## Screening crystals of space group P4/mmm for a wanted formation energy

Goal: find, among 10 crystals of space group P4/mmm, a crystal whose formation energy is -2.15 eV/atom give or take 0.09 eV/atom. Method: PBEsol, code: VASP, one crystal per run.

For each candidate, the mean nearest-neighbour distance is known from earlier calculations and is given in the following table.

\begin{tabular}{lr}
\hline
candidate & mean nearest-neighbour distance (Å) \\
\hline
Ba3Fe2SeO5 & 2.2898 \\
Sr2CaTa3O9 & 2.1675 \\
TlBi & 3.4061 \\
FePt6Si & 2.7247 \\
NbCo2Rh & 2.5963 \\
BaZrPb6 & 3.3352 \\
Co4Ni5Mo3 & 2.4963 \\
LiAuSe & 2.4925 \\
NbWCN & 2.1719 \\
YMgNO & 2.2502 \\
\hline
\end{tabular}

To pick candidates we lean on earlier results for crystals of space group P4/mmm: those with a larger mean nearest-neighbour distance mostly have a higher formation energy.

1. Our first calculation is for LiAuSe: -0.33 eV/atom.
2. Above target, so we go to Sr2CaTa3O9, whose mean nearest-neighbour distance is smaller at 2.1675 Å. Result: -2.95 eV/atom.
3. A linear estimate from the last two results points to a mean nearest-neighbour distance of about 2.2667 Å. The closest remaining candidate is YMgNO, at 2.2502 Å. It gives -2.20 eV/atom.

That is within the tolerance, so this is the crystal we were looking for.